### Searching among films with (11-20) faces for a particular ionisation energy

Using PBE+D3 in GPAW 26.7.0, I searched 12 films with (11-20) faces for an ionisation energy of 5.53 eV, within 0.06 eV, one calculation at a time. The geometries were relaxed beforehand, using PBEsol. Before choosing, it helps to look at the band gap of the candidates, which earlier calculations have already supplied. The table below gathers them.

| candidate | crystal structure | film | band gap (eV) |
|---|---|---|---|
| SnGeSiC(11-20) | P3m1 | 3.7 Å | 0.76 |
| AlGa2SbAs2(11-20) | P3m1 | 8.3 Å | 0.85 |
| GaInP2(11-20) | P3m1 | 6.0 Å | 1.10 |
| HgZnTe2(11-20) | P3m1 | 4.4 Å | 2.13 |
| BeSiP2(11-20) | R3m | 10.8 Å | 0.19 |
| Ca2SbCl(11-20) | P3m1 | 9.2 Å | 1.31 |
| GaIn2P3(11-20) | P3m1 | 8.1 Å | 1.38 |
| Zn2TeSe(11-20) | P3m1 | 8.3 Å | 1.99 |
| GaAlSb2(11-20) | R3m | 4.3 Å | 1.20 |
| SrAl2Si2(11-20) | P-3m1 | 8.4 Å | 0.44 |
| GaBSb2(11-20) | P3m1 | 4.0 Å | 0.90 |
| AlInSbAs(11-20) | R3m | 4.3 Å | 1.51 |

To pick the next candidate, I leaned on a pattern seen in earlier results for films with (11-20) faces: where the band gap is larger, the ionisation energy is mostly higher as well.

I began with AlGa2SbAs2(11-20) and got 4.90 eV.

That is too low, so next comes a crystal with a larger band gap: GaIn2P3(11-20), with 1.38 eV. It gives 5.22 eV.

The linear estimate from the last two results is a band gap of about 1.89 eV. Zn2TeSe(11-20), with 1.99 eV, is nearest among those left and gives 5.50 eV.

This is the crystal I was looking for, and the search ends after three runs.